For Sc2O3 (R-3c), we search for the strain along [1-100] under uniaxial stress that gives a volume per atom of 11.690 Å³, with a tolerance of 0.006 Å³. The calculations use rev-vdW-DF2 in CP2K 2026.2. Runs can only be done at the following settings: -3, -2, -1 and 0 %.

We start at 0 % and get 11.729 Å³. A value that is too high has to be corrected, and because stretching a crystal usually gives it more volume, the correction means going to -2 %. That run gives 11.651 Å³.

Fitting a straight line to the last two points gives about -1.0 %. The closest setting we can use is -1 %, with a result of 11.690 Å³. The result lies within the tolerance, which completes the search.

To keep track of what was done, the runs are summarised here in the order they were made.

| strain (%) | volume per atom (Å³) |
|---|---|
| 0 | 11.729 |
| -2 | 11.651 |
| -1 | 11.690 |